The task: find one of 11 crystals that contain bismuth whose mean nearest-neighbour distance is 3.50 Å, within 0.05 Å. We calculate candidates one by one with r2SCAN in VASP 6.6.1.

The mean atomic mass needs no new calculation. The table shows it for each candidate.

```json
[
  {"candidate": "Ca4ZnBi (P4mm)", "mean atomic mass (u)": 72.4},
  {"candidate": "Ba2BiSbO6 (C2/m)", "mean atomic mass (u)": 70.1},
  {"candidate": "K2Pb3Bi (R-3m)", "mean atomic mass (u)": 151.5},
  {"candidate": "Ba6GaBiO2 (P4/mmm)", "mean atomic mass (u)": 113.5},
  {"candidate": "La3Pt3Bi4 (I-43d)", "mean atomic mass (u)": 183.8},
  {"candidate": "Ba3Ca3GaBiO2 (P-4m2)", "mean atomic mass (u)": 84.3},
  {"candidate": "NiCuAgBi (F-43m)", "mean atomic mass (u)": 109.8},
  {"candidate": "PbBi5 (P-62m)", "mean atomic mass (u)": 208.7},
  {"candidate": "Ba2LaCu2BiO7 (Pmm2)", "mean atomic mass (u)": 66.3},
  {"candidate": "AgAu2Bi (F-43m)", "mean atomic mass (u)": 177.7},
  {"candidate": "BiF3 (Fm-3m)", "mean atomic mass (u)": 66.5}
]
```

Among crystals that contain bismuth, a higher mean atomic mass mostly goes with a larger mean nearest-neighbour distance, as earlier results show. This guides our next pick.

AgAu2Bi goes first. It gives 2.99 Å. This is too low. So we pick a crystal with a higher mean atomic mass: PbBi5, with 208.7 u. It gives 3.49 Å. So this crystal is the one we want. The search ends.